Among 14 crystals of space group Cmc2_1 that contain oxygen we look for a crystal whose effective hole mass is 0.639 mₑ to within 0.100 mₑ. Each candidate is calculated separately with PBEsol, using VASP.

The band gap of each candidate is known from earlier calculations and is listed below.

\begin{tabular}{lr}
\hline
candidate & band gap (eV) \\
\hline
Li2SiO3 & 5.15 \\
Mg3Ti2O7 & 2.89 \\
Si2P2O & 1.25 \\
LuTaO4 & 3.47 \\
Ga2O3 & 2.51 \\
Si2As2O & 0.99 \\
Li2SnO3 & 2.08 \\
BaMo2Se2O11 & 2.42 \\
In4CO4 & 1.10 \\
TiAl2O5 & 3.27 \\
Cu2SiO3 & 1.33 \\
Zr3N2O3 & 2.77 \\
La2ZrTiO7 & 3.03 \\
Sr2Nb2O7 & 2.64 \\
\hline
\end{tabular}

Among crystals of space group Cmc2_1 that contain oxygen, earlier results show a common trend: the larger the band gap, the larger the effective hole mass, in most cases. This trend directs the search.

For Ga2O3, chosen first, the result is 2.307 mₑ. The result is above the target. The next candidate should have a smaller band gap, and Si2As2O (band gap 0.99 eV) gives 0.608 mₑ. This crystal is the one sought, and the search ends.